For PtGe (Pnma), the density should come to 13.536 g/cm³, within 0.010 g/cm³, and the task is to find the biaxial strain in the (001) plane that does this. Calculations are made with PBEsol in CP2K. The calculations can be set up at -0.8, 0, +0.8 and +1.6 %, and at no other settings.

The first run, at 0 %, gives 13.434 g/cm³. So far the result is too low. It is known that stretching a crystal usually lowers its density. That points to -0.8 % as the next setting, and it gives 13.530 g/cm³. That meets the target: at -0.8 % the value is 13.530 g/cm³, close enough to 13.536 g/cm³. The search took two runs.